**Dependence of the density of Nb6AuPt (Pm-3) on biaxial strain in the (001) plane**

For Nb6AuPt (Pm-3), the biaxial strain in the (001) plane yielding a density of 11.25 g/cm³ to within 0.02 g/cm³ is sought. MACE-MPA-0 calculations with MACE are used for this purpose. Calculations were restricted to -2.4, -1.6, -0.8 and 0 %.

A value of 11.36 g/cm³ results from the initial calculation at -1.6 %.

Because stretching a crystal usually lowers its density and the current value was too high, -0.8 % was chosen for the next run, giving 11.26 g/cm³. The result falls within the tolerance, and the search was terminated at this point.